Finding the strain along [0001] under uniaxial stress that gives ZnBeS2 (P3m1) a chosen c-axis lattice thermal conductivity at 300 K

This section determines the strain along [0001] under uniaxial stress that brings the c-axis lattice thermal conductivity at 300 K of ZnBeS2 (P3m1) to 26.10 W/(m K) within 0.04 W/(m K). The calculations use PBEsol in VASP. We can run the calculation only at 0, +1, +2 and +3 %.

We start the search at 0 %, which gives 26.18 W/(m K).

An extreme setting starts the search, and its result exceeds the target. This leaves candidates on one side only. Among them, +2 % comes next and gives 25.48 W/(m K).

The target lies between the results at 0 % and at +2 %, so we run next at +1 %, between the two. It gives 26.09 W/(m K).

With this value inside the tolerance, the search stops. It takes three runs in all.

The table that follows records each of these runs, arranged in the order in which they took place.

```
strain (%)  c-axis lattice thermal conductivity at 300 K (W/(m K))
0                                                            26.18
2                                                            25.48
1                                                            26.09
```